Which of the 9 crystals of two elements has a Debye temperature of 177.9 K, give or take 20.0 K? I checked one candidate at a time with HSE06 calculations in the unnamed code.

I have listed the mean nearest-neighbour distance for every candidate below, as known from earlier calculations.

```
candidate,mean nearest-neighbour distance (Å)
Al3Rh5 (Cmmm),2.551
Au4W (I4/m),2.816
AlAg (WC type),2.785
GaPd (CsCl type),2.673
Au3N (ReO3 type),2.140
CrNi4 (I4/m),2.423
GaN (rock salt),2.105
TaN (WC type),2.219
WB (I4_1/amd),2.099
```

Earlier results for crystals of two elements show that those with a larger mean nearest-neighbour distance mostly have a lower Debye temperature, so I used that to guide the choice.

I started with TaN, which gave 637.6 K. That is too high, so the next candidate needed a larger mean nearest-neighbour distance: Au4W, with 2.816 Å. It gave 180.0 K. This one fits, and the search ended after two runs.